Si2GeSnO8 (Imm2): finding the biaxial strain in the (010) plane that gives the wanted band gap

The question is at what biaxial strain in the (010) plane the band gap of Si2GeSnO8 (Imm2) reaches 3.747 eV, to within 0.060 eV. It is answered by calculations with r2SCAN in the unnamed plane-wave code. These runs used structures relaxed previously with PBEsol. Worth bearing in mind that runs are limited to -2, -1, 0, +1 and +2 %.

First run at +2 %: 2.799 eV. Value too low on the first run, at the limit of the range. With only one side left to try, +1 % is the obvious next step. It returns 3.103 eV. A straight line through the last two runs reaches the target at about −1.1 %. The nearest setting available is −1 %, which gives 3.712 eV. This meets the target of 3.747 eV to within the tolerance, and the search ends.